# Locating a chosen mean nearest-neighbour distance among crystals that contain gallium

Which of 9 crystals that contain gallium reaches a mean nearest-neighbour distance of 2.61 Å, within 0.03 Å? We answer by computing candidates in turn with PBE+D3(BJ) in GPAW. The mean atomic mass is already known for every candidate, as listed below.

```
candidate    structure  mean atomic mass (u)
Ga7InTe3Se5       P3m1                    86
AlGaIn2Se3S       P3m1                    74
Ga4SeS3          P-6m2                    57
Ga2SiTe           P3m1                    74
GaBiI            P-3m1                   135
LiGaI4           P-4m2                    97
AlGaO3          Pmn2_1                    29
GaInAs2            R3m                    84
AlGa2N3         Cmc2_1                    35
```

Among crystals that contain gallium, those with a higher mean atomic mass mostly have a larger mean nearest-neighbour distance, according to earlier results. The search uses this trend.

1. The first candidate is AlGaO3. Its mean nearest-neighbour distance comes out as 1.76 Å.
2. This falls short of the target. The next candidate has a higher mean atomic mass. We choose LiGaI4, with 97 u, which yields 2.70 Å.
3. A linear estimate from the last two results suggests a mean atomic mass near 90 u. The closest remaining candidate is Ga7InTe3Se5, with 86 u. Its result is 2.53 Å.

The search ends without a match. The results so far and the search rule place the wanted crystal at a mean atomic mass between 86 u and 97 u. No untried candidate has a mean atomic mass in that range. The closest result was that of Ga7InTe3Se5, at 2.53 Å.